Going through crystals of space group R-3 to match a band gap

Here we have 10 crystals of space group R-3, and we want the one whose band gap is 4.0 eV, give or take 0.1 eV. The band gap of each candidate gets calculated with HSE06 in the unnamed code, one after the other. For the structures, we used ones already relaxed with PBEsol, a separate method from the one used here.

What we have to start with is the mean atomic mass of each one:

```
candidate,mean atomic mass (u)
InCuC2O6,29.8
MgSnO3,38.2
Sc2O3,27.6
CrCdF6,34.8
La2MgMnO6,45.3
YCu3S3,53.7
TiNiO3,30.9
YCu3Te3,94.6
Sr6Li2SbAsO12,42.2
YCu3Se3,73.8
```

Going by earlier results for crystals of space group R-3, those whose mean atomic mass is higher mostly have a band gap that is smaller. That steers the next pick.

We start with Sr6Li2SbAsO12, whose band gap comes out as 4.9 eV. That is too high, so a crystal with a higher mean atomic mass comes next: YCu3S3, with a mean atomic mass of 53.7 u. It gives 2.2 eV. A linear estimate from the last two results suggests a mean atomic mass of roughly 46.0 u. The nearest remaining candidate is La2MgMnO6, with 45.3 u, and it gives 4.0 eV. So the search is over, since this crystal is the one being looked for.